Using UPET with PET-OMat-S, I searched for the biaxial strain in the (0001) plane at which the strain normal to the plane of Ba2LaTaO6 (R-3) comes to 2.517 %, within 0.200 %. For this check, the available settings are -2, -1, +1 and +2 %, so the answer has to come from one of those.

The first calculation, at −1 %, gives 1.119 %.

A crystal that is stretched in a plane usually gets thinner across it. Given that the value is too low, −2 % is the sensible next setting, and it gives 2.502 %.

This one is inside the tolerance, and the search ends with two runs.